## Searching crystals of space group P-4m2 for one with a wanted band gap

Here is how I searched the 10 crystals of space group P-4m2 for one with a band gap of 1.2 eV, to within 0.1 eV. Each band gap was calculated separately with HSE06 in VASP 6.6.1. The geometries come from an earlier relaxation with PBEsol, not from these calculations.

The mean atomic mass, which did not need calculating, is given for each candidate in the table below.

| candidate | mean atomic mass (u) |
|---|---|
| AlIn5N6 | 57.1 |
| MgZnO2 | 30.4 |
| AlIn5As6 | 87.6 |
| ZnPbTe2 | 131.9 |
| Mg2TeSe | 63.8 |
| Zn2TeS | 72.6 |
| AlIn5P6 | 65.6 |
| In3AuP2Te2 | 107.3 |
| ScBN2 | 20.9 |
| Al2Ga2Sb3As | 79.2 |

Since earlier results for crystals of space group P-4m2 show that a higher mean atomic mass mostly comes with a smaller band gap, I let this guide the choice.

1. My first choice was In3AuP2Te2, and its band gap turned out to be 0.3 eV.
2. Being too low, the result pointed to a crystal with a lower mean atomic mass. That was Al2Ga2Sb3As, at 79.2 u, with a result of 1.2 eV.

That matches 1.2 eV, so this crystal is the one the search was after.